This search looked for the pressure that gave Sr2TiSnO6 (P4/mmm) a mean nearest-neighbour distance of 2.120 Å, within 0.001 Å. The mean nearest-neighbour distance was calculated with PBEsol, using VASP. Calculations could be done only for the settings 0, 2.5, 5 and 7.5 GPa, and no values between or beyond these were available.

A first run was made at 0 GPa. It gave 2.130 Å.

At this point the value was too high. From physics, pressure usually brings the atoms closer together. Following this, 2.5 GPa was run next and gave 2.120 Å. The result was within the tolerance, and the search ended here after two runs.